**Adjusting pressure to reach a target lattice parameter c in ScAl2GaN4 (P-42m)**

At which pressure does ScAl2GaN4 (P-42m) have a lattice parameter c of 4.57 Å, to within 0.01 Å? Calculations with PET-MAD-S 1.6 in UPET 0.3.1 are used to answer this. We can run the calculations at 0, 5, 10 and 15 GPa, and at no other settings.

At 10 GPa, the first result is 4.50 Å. The value so far is too low. Because pressure usually shortens the lattice parameters, the next run uses 5 GPa, which gives 4.53 Å. Using a straight line through the two latest results gives about −1.7 GPa, and the run at 0 GPa, the nearest setting, gives 4.57 Å. Being within the tolerance, this result concludes the search.